### Searching crystals of space group Pm-3m for a chosen maximum zone-centre phonon frequency without LO shift

To find a crystal with a maximum zone-centre phonon frequency without LO shift of 148.93 cm⁻¹, within 20.00 cm⁻¹, among 11 crystals of space group Pm-3m, we calculate the maximum zone-centre phonon frequency without LO shift of the candidates one by one, with PBEsol in the unnamed plane-wave code. Earlier calculations give the bulk modulus of each candidate, as listed below.

\begin{tabular}{lr}
\hline
candidate & bulk modulus (GPa) \\
\hline
Sc3TiN4 & 234.0 \\
YSc3N & 82.6 \\
Co4N & 253.6 \\
Lu4O & 73.7 \\
Sc3AgN & 114.6 \\
In4Se3S & 60.3 \\
Sc3ZrN4 & 231.6 \\
Sc3HfN4 & 235.6 \\
NiPd3Si8 & 146.1 \\
Y3GaO & 93.0 \\
In8Ag3Au & 59.1 \\
\hline
\end{tabular}

Among crystals of space group Pm-3m, a higher bulk modulus has mostly gone with a higher maximum zone-centre phonon frequency without LO shift in earlier results. We use this to decide which candidate to try.

The first candidate is Sc3ZrN4, and its maximum zone-centre phonon frequency without LO shift comes out as 530.85 cm⁻¹. Too high. The next candidate, In4Se3S, has a lower bulk modulus of 60.3 GPa and gives 155.22 cm⁻¹. The search is complete after two runs, since this crystal meets the requirement.